Which of 15 crystals that contain platinum has a degree of spin polarisation near the Fermi level of 43.3 %, within 3.0 %? We calculate the degree of spin polarisation near the Fermi level one candidate at a time with revTPSS in VASP 6.6.1. The geometries used here come from an earlier relaxation with r2SCAN.

Here are the candidates together with their known mean atomic mass.

| candidate | mean atomic mass (u) |
|---|---|
| MnCoPt6 (P4/mmm) | 161 |
| MnFe2PdPt2 (P4/mmm) | 111 |
| Fe2CoNi3Pt2 (Pmmm) | 92 |
| MnPtAs (P4_2/mmc) | 108 |
| Co2NiPt (Pmmm) | 93 |
| MnPtGe (P4_2/mmc) | 108 |
| Fe3Co2Pt (P-3m1) | 80 |
| MnFe2CoPt2 (P4/mmm) | 103 |
| Fe2NiPt (Pmmm) | 91 |
| MnPtSn (P4_2/mmc) | 123 |
| Fe3Co3Pt2 (P-4m2) | 92 |
| CoPtH6 (R-3) | 33 |
| Fe3Ni3Pt2 (P-4m2) | 92 |
| MnPtSb (P4_2/mmc) | 124 |
| Fe3Pd3Pt2 (P-4m2) | 110 |

For crystals that contain platinum, earlier results suggest a simple guide: a higher mean atomic mass usually comes with a lower degree of spin polarisation near the Fermi level. The first candidate is MnPtSb, with a degree of spin polarisation near the Fermi level of 10.7 %. Since the result is below the target, we pick a crystal with a lower mean atomic mass, namely Co2NiPt (93 u). It gives 67.3 %. Since the result is above the target, we pick a crystal with a higher mean atomic mass, namely MnFe2PdPt2 (111 u). It gives 45.4 %. That matches the target of 43.3 %, so this is the crystal we were looking for, found after three runs.